# A search of crystals of space group P4/nmm for a given band gap

Which of 10 crystals of space group P4/nmm has a band gap of 1.788 eV, within 0.070 eV? The band gap is calculated with rev-vdW-DF2 in VASP, one candidate at a time.

Earlier calculations give the formation energy for each candidate. The values are listed below.

```json
[
  {"candidate": "ZnSe", "formation energy (eV/atom)": -0.510},
  {"candidate": "CuO", "formation energy (eV/atom)": -0.546},
  {"candidate": "MgPbO2", "formation energy (eV/atom)": -1.872},
  {"candidate": "ZnPb2O3", "formation energy (eV/atom)": -1.220},
  {"candidate": "Fe3Se2S", "formation energy (eV/atom)": -0.396},
  {"candidate": "SnPbTeSe", "formation energy (eV/atom)": -0.431},
  {"candidate": "FeS", "formation energy (eV/atom)": -0.622},
  {"candidate": "SnPbF4", "formation energy (eV/atom)": -2.415},
  {"candidate": "MgSn2S3", "formation energy (eV/atom)": -0.699},
  {"candidate": "CuSnO2", "formation energy (eV/atom)": -0.991}
]
```

The choice is guided by earlier results. For crystals of space group P4/nmm, a higher formation energy mostly means a smaller band gap. CuSnO2 is calculated first and gives 0.000 eV. Below target. We move to a lower formation energy and calculate MgPbO2, at -1.872 eV/atom. This gives 1.797 eV. Its result lies within the tolerance of the target value, 1.788 eV. This crystal is the one sought.